## Search among crystals of space group R-3m for a target band gap

The aim was to find which of 12 crystals of space group R-3m had a band gap of 4.99 eV, within 0.20 eV. The band gap was calculated for one candidate at a time with mBJ in VASP. The structures used here had first been relaxed with PBE.

The mean atomic mass of every candidate was already known and is listed below.

```
candidate    mean atomic mass (u)
NaYbSe2                        88
GaAs                           72
CsKF2                          53
MgSiN2                         20
Li2NbCo3O8                     29
InAgO2                         64
KYS2                           48
LuAgF4                         60
Pb4BiSb3O14                    74
MgO2                           19
CsAgF2                         70
GeSnTe2                       112
```

The choice of the next candidate was guided by earlier results for crystals of space group R-3m: in these, a higher mean atomic mass was mostly found together with a smaller band gap.

The first candidate was CsKF2, with a band gap of 8.04 eV.

Being too high, this pointed to a crystal with a higher mean atomic mass. The choice was NaYbSe2, with 88 u, and it gave 2.99 eV.

From the last two results, a straight line pointed to a mean atomic mass of about 74 u. The remaining crystal closest to this was Pb4BiSb3O14, with 74 u. Its result was 1.86 eV.

Contrary to the rule of thumb, Pb4BiSb3O14 took the value further from the target. The mean atomic mass alone did not decide the outcome, and the search went on. To raise the value, a lower mean atomic mass was needed. InAgO2, with a mean atomic mass of 64 u, came next and gave 1.21 eV.

Against expectation from the mean atomic mass, the result for InAgO2 moved away from the target. The search continued with other candidates. Since the value was too low, LuAgF4 was calculated next, as its mean atomic mass of 60 u was lower. The result was 4.99 eV.

With this, the crystal matching 4.99 eV had been found, after five runs.